Here I try to find, out of 15 crystals that contain antimony, one whose elastic constant C33 is 87.79 GPa within 4.00 GPa. Each candidate is calculated separately with PET-OMAD-S in UPET 0.3.1.

For each candidate, the volume per atom is available from earlier calculations:

| candidate | structure | volume per atom (Å³) |
|---|---|---|
| Re3Sb2S3 | P-62m | 17.7 |
| Al3SbAs2 | P3m1 | 24.9 |
| BaNbAg2Sb4 | P4mm | 24.7 |
| InBSb2 | P-4m2 | 25.2 |
| GaCdSbSe | R3m | 28.3 |
| YAgSb2 | P4/nmm | 23.4 |
| Sn2SbBr | P-6m2 | 30.8 |
| Al2InSbP2 | P3m1 | 24.4 |
| ZnGeSb2 | I-42d | 28.1 |
| Sc6SnB2Sb | P4/mmm | 19.4 |
| Al3Ga2SbAs4 | R3m | 24.0 |
| AlIn2SbAs2 | I-4m2 | 28.2 |
| Al5Sb4As | R3m | 27.8 |
| KGeSb | P6_3mc | 31.2 |
| Ga7Sb6As | R3m | 27.7 |

Earlier results for crystals that contain antimony show that those with a larger volume per atom mostly have a lower elastic constant C33. I used this to choose among the candidates.

The first candidate is Sn2SbBr, with an elastic constant C33 of 56.36 GPa. To bring the value up, I pick Al5Sb4As, with a smaller volume per atom (27.8 Å³), and get 104.89 GPa. A straight line through the last two results puts the target at a volume per atom of about 28.9 Å³. Of the remaining candidates, GaCdSbSe comes nearest (28.3 Å³), and it gives 90.18 GPa. With this result, the search is complete. This is the crystal I was after.